On the biaxial strain in the (110) plane at which Cd2TeSe (P-4m2) attains a set mean nearest-neighbour distance

For Cd2TeSe (P-4m2), the biaxial strain in the (110) plane is varied until the mean nearest-neighbour distance equals 2.7353 Å within 0.0010 Å. All runs use PET-OMat-S in UPET. Runs are restricted to the settings -3.6, -2.4, -1.2 and 0 %.

The search begins at -1.2 %, which gives 2.7416 Å. So far the result is too high. It is known that stretching a crystal usually moves its atoms apart. The next setting was therefore -3.6 %, which gave 2.7282 Å. The last two runs, joined by a straight line, point to about -2.3 %. At -2.4 %, the nearest available, 2.7347 Å is obtained. This is close enough to the target. The search was completed in three runs.